Screening crystals of space group Pm for a target effective electron mass

The aim is to find which of 8 crystals of space group Pm has an effective electron mass of 0.47 mₑ, within 0.04 mₑ. The effective electron mass is calculated with PBEsol in VASP, one candidate at a time.

The table below gives the minimum direct gap of each candidate, taken from earlier calculations.

```
candidate      minimum direct gap (eV)
Cd8Se7S                            0.6
Sc3BN4                             0.9
Mg2BeCd2HgSe6                      1.0
HfTi3O8                            3.1
ZrSi5N8                            2.7
YAl6GaN8                           3.3
MgZn7Se8                           1.4
MgZnSn2O6                          0.4
```

In earlier results for crystals of space group Pm, candidates with a larger minimum direct gap have mostly had a larger effective electron mass. This is used here to narrow the choice. The first calculation, for HfTi3O8, yields an effective electron mass of 1.68 mₑ. The value is above the target. The next candidate therefore has a smaller minimum direct gap: Cd8Se7S, at 0.6 eV, gives 0.06 mₑ. Since the last result is too low, MgZn7Se8 is chosen next for its larger minimum direct gap of 1.4 eV. The calculation gives 0.10 mₑ. The value is below the target. The next candidate therefore has a larger minimum direct gap: ZrSi5N8, at 2.7 eV, gives 1.08 mₑ. The search for a crystal with a target of 0.47 mₑ stops here without a result. Judging from the computed values and the guiding rule, such a crystal would need a minimum direct gap between 1.4 eV and 2.7 eV, and no candidate left to try lies in that interval. The nearest value came from MgZn7Se8, which reached 0.10 mₑ.